At what pressure does the bulk modulus of ScAs (rock salt) come to 130.5 GPa, within 3.0 GPa? I answered this with PBEsol calculations in VASP 6.6.1. Because the available runs cover just 0, 5, 10 and 15 GPa, the question can only be answered to the resolution of these settings.

Starting at 0 GPa gives a value of 93.0 GPa. The first run used the setting at one end of the available range, and the value it gave was too low. This meant that only the settings on one side of it were left to try, so the next run used 5 GPa, which gave 112.5 GPa.

A straight line through the last two runs reaches the target at about 9.6 GPa. The nearest available setting is 10 GPa, which gives 130.8 GPa. As this falls within the tolerance, no further runs were needed.